We search for the strain along the line at right angles to a shortest lattice vector under uniaxial stress at which the ionisation energy of MgI2 (single layer) reaches 6.313 eV within 0.010 eV, computing each run with PBE+D3(BJ) in Quantum ESPRESSO. The structures come from a prior relaxation with PBEsol. We restrict the calculations to the settings -1.6, -0.8, 0, +0.8 and +1.6 %, since the setup admits no others.

At 0 %, the first calculation yields 6.344 eV.

Too high. A single run gives no direction, so we add a run at -0.8 %, which yields 6.295 eV. The search ends without a match. Settings -0.8 % and 0 % sit next to each other and their results enclose 6.313 eV, yet both miss the tolerance. The nearer one is -0.8 % at 6.295 eV. Interpolating linearly between them gives roughly -0.51 %.